### Finding a crystal with a given lattice parameter a among crystals with the cubic Laves structure

The target is a lattice parameter a of 7.2157 Å, with a tolerance of 0.0700 Å, and the candidates are 15 crystals with the cubic Laves structure. Their lattice parameter a is calculated one by one with PBE in GPAW 26.7.0.

The known values of the mean atomic mass for the candidates are collected in the following table.

```
candidate  mean atomic mass (u)
NbRu2                     98.35
HfMo2                    123.46
CsHg2                    178.03
MgW2                     130.66
Hg2Pb                    202.79
LiPt2                    132.37
BeCu2                     45.37
LaPt2                    176.36
SrAl2                     47.19
SrPt2                    159.26
ScNi2                     54.11
YNi2                      68.76
HfW2                     182.06
LaNi2                     85.43
ZrV2                      64.37
```

For crystals with the cubic Laves structure, it is known from earlier results that the mean atomic mass and the lattice parameter a mostly rise together: those with a higher mean atomic mass tend to have a larger lattice parameter a. This served as a guide in choosing.

For ScNi2, the first candidate, the lattice parameter a is 6.9110 Å. The value falls short of the target, and the search therefore moves to a higher mean atomic mass. For YNi2, with a mean atomic mass of 68.76 u, the result is 7.1795 Å. This value meets the target within the tolerance, so this crystal is the one being looked for.